Screening films that contain gallium by surface energy

The question is which of 11 films that contain gallium has a surface energy of 0.55 J/m², within 0.05 J/m². We calculate the surface energy one candidate at a time with PBE in VASP. From earlier calculations, the candidates have the following values of mean nearest-neighbour distance:

| candidate | crystal structure | film | mean nearest-neighbour distance (Å) |
|---|---|---|---|
| GaW4S8(001) | F-43m | 4.9 Å | 2.344 |
| GaInN2(11-20) | R-3m | 7.9 Å | 2.111 |
| Al2Ga3As4P(11-20) | R3m | 6.0 Å | 2.439 |
| ScAl2Ga3N6(10-10) | P31m | 4.9 Å | 1.866 |
| Al2GaIn2P5(010) | Cm | 4.0 Å | 2.352 |
| GaNi2As(100) | Pmn2_1 | 6.9 Å | 2.341 |
| YAlGaN3(100) | P2_1 | 15.3 Å | 1.951 |
| GaP(11-20) | wurtzite | 5.8 Å | 2.351 |
| GaIn2Sb3(100) | I-4m2 | 4.6 Å | 2.751 |
| AlGa2InAs4(11-20) | R3m | 6.2 Å | 2.499 |
| ScGaN2(010) | Pmmn | 4.5 Å | 2.143 |

Earlier results for films that contain gallium show that a larger mean nearest-neighbour distance mostly goes with a lower surface energy. We use that to guide the choice. We start with GaNi2As(100). Its surface energy is 1.20 J/m². The result is above target, so a larger mean nearest-neighbour distance is called for. AlGa2InAs4(11-20) has 2.499 Å and comes out at 0.57 J/m². That matches the target of 0.55 J/m², and the search ends with this crystal.